Among 9 crystals of space group R3m, one with a maximum zone-centre phonon frequency without LO shift of 307.58 cm⁻¹, within 20.00 cm⁻¹, is sought. Candidates are calculated one at a time with PET-OMAD-S in UPET 0.3.1. Earlier calculations give the following values of bulk modulus for the candidates:

| candidate | bulk modulus (GPa) |
|---|---|
| Ga3In2SbAs4 | 54 |
| Si3GeSnC3 | 138 |
| Y2Al2GaN5 | 142 |
| ScAlSb2 | 46 |
| TaZnSb2 | 44 |
| Si7Ge3 | 81 |
| MgZn4S5 | 71 |
| Tl3SbSe3 | 23 |
| YAlN2 | 133 |

For crystals of space group R3m, earlier results link a higher bulk modulus mostly to a higher maximum zone-centre phonon frequency without LO shift. The search uses this to choose candidates.

First candidate: Si7Ge3, giving 490.61 cm⁻¹. Since the value is too high, the search moves to a lower bulk modulus: ScAlSb2 (46 GPa), giving 298.34 cm⁻¹. With the result inside the tolerance of the target, this crystal is the one sought. The search took two runs.